### Biaxial strain in the (010) plane and the band gap of Al4SbAs3 (Cm)

We seek the biaxial strain in the (010) plane that brings the band gap of Al4SbAs3 (Cm) to 1.044 eV, within 0.030 eV, using MS2 calculations in GPAW 26.7.0. Structures: relaxed with PBEsol before these calculations. Restriction: the setting is limited to 0, +1.5, +3 and +4.5 %.

Starting at +3 %: 1.103 eV. Since the value is too high and one run cannot show the direction, the next run is at +4.5 %. It gives 0.958 eV. Search ended without a match. Adjacent settings +3 % and +4.5 % bracket 1.044 eV, yet neither is within the tolerance. The nearer result is that of +3 %, 1.103 eV. By linear interpolation, the target would be reached at about +3.6 %.